Which share of N replaced by P gives GeN2 (Pa-3) a density of 4.836 g/cm³, to within 0.060 g/cm³? r2SCAN runs in GPAW settle this. The accessible settings are limited to 0, 25, 62.5, 87.5 and 100 %.

A first run at 0 % yields 6.534 g/cm³. With the first run at the edge of the range already too high, the remaining candidates all lie on one side. The next is 62.5 %, with 4.804 g/cm³. This lies within the tolerance of the target, so no further run is needed. Total: two runs. For exactly 4.836 g/cm³, interpolation between runs gives about 61.3 %.